Determination of the pressure required for a target lattice parameter a in InBN2 (R3m)

For InBN2 (R3m), the pressure required to bring the lattice parameter a to 3.0250 Å, within 0.0030 Å, was established by a series of PBE calculations with GPAW. Runs can be performed only at the settings 0, 2, 4 and 8 GPa, and no intermediate values are accessible.

A first run at 0 GPa gave 3.0847 Å. The value obtained so far was too high. Since pressure usually shortens the lattice parameters, the search moved to 4 GPa, which gave 3.0527 Å.

A straight line through the last two runs reaches the target at about 7.5 GPa. The nearest available setting, 8 GPa, gave 3.0238 Å. With this value, the target is reproduced within the tolerance, and the search was terminated.

The following table collects every run described in this section, in the sequence in which it was carried out.

| pressure (GPa) | a (Å) |
|---|---|
| 0 | 3.0847 |
| 4 | 3.0527 |
| 8 | 3.0238 |